Finding the biaxial strain in the (100) plane that gives GaAlAs2 (Cm) the wanted minimum direct gap

The goal is a minimum direct gap of 1.656 eV for GaAlAs2 (Cm), within 0.010 eV. We change the biaxial strain in the (100) plane and calculate the minimum direct gap with HSE06@PBE, using GPAW. The crystal structures were relaxed beforehand with another method, PBEsol. Only the settings -1.6, -0.8, 0, +0.8 and +1.6 % can be used for the runs.

The first run is at -1.6 %. It gives 1.719 eV. Our first run took an end setting. The value came out too high. So we can only move in one direction. We try -0.8 % and get 1.718 eV. The last step went the right way, but not far enough. We go further, to 0 %. This gives 1.662 eV. This is within the tolerance, so the search ends.